For Al5Ni3CuRu (P4mm), the shear strain between [100] and [001] that gives a mean nearest-neighbour distance of 2.480 Å within 0.001 Å is determined with PBEsol, using VASP. Runs are possible only at the following settings: 0, +1.2, +2.4 and +3.6 %.

A first run is made at 0 % and gives 2.508 Å.
The first run was made at one end of the available settings, and its value was too high. Only settings on one side remain, so +2.4 % was run next. It gave 2.489 Å.
A linear estimate from the last two runs places the target at about +3.5 %. The run is made at +3.6 %, the nearest available setting, and gives 2.480 Å.
With this, 2.480 Å is reached within the tolerance, and no further setting is tried.

All runs described above are listed below in the order in which they were made.

```
strain (%)  mean nearest-neighbour distance (Å)
0                                         2.508
2.4                                       2.489
3.6                                       2.480
```